## A target effective hole mass among crystals that contain bismuth

Which of 14 crystals that contain bismuth has an effective hole mass of 0.42 mₑ, within 0.06 mₑ? To find out, we calculate the effective hole mass with PBE in GPAW 26.7.0 for one candidate after another.

We already have the band gap of every candidate from earlier calculations. These values are:

```
candidate      structure  band gap (eV)
AlBiO3               R3m          2.575
Al3BiSb2           I-4m2          0.681
Mn2BiI             P-6m2          0.407
TaPb2BiO6          Fm-3m          0.658
K8Ag2Au2Bi3Sb         Cm          0.954
ScPb2BiO6           Imm2          1.529
KZr2BiO6            Amm2          3.387
BiFeO3               R3m          0.777
NaZr2BiO6           Amm2          3.278
NbBiO4            Pmn2_1          3.268
Li6BiAs           P4/mmm          0.490
InBiF4              P2_1          3.094
KTi2BiO6            Amm2          2.560
Cu2BiSbS4         P2_1/m          0.532
```

In earlier results for crystals that contain bismuth, the effective hole mass was mostly larger when the band gap was larger. The next candidate is chosen with this in mind.

1. The search begins with InBiF4, and the result is 1.98 mₑ.
2. Since the result exceeds the target, the next choice is Mn2BiI, whose band gap of 0.407 eV is smaller. It yields 0.38 mₑ.

That matches the target of 0.42 mₑ, so this crystal is the one sought.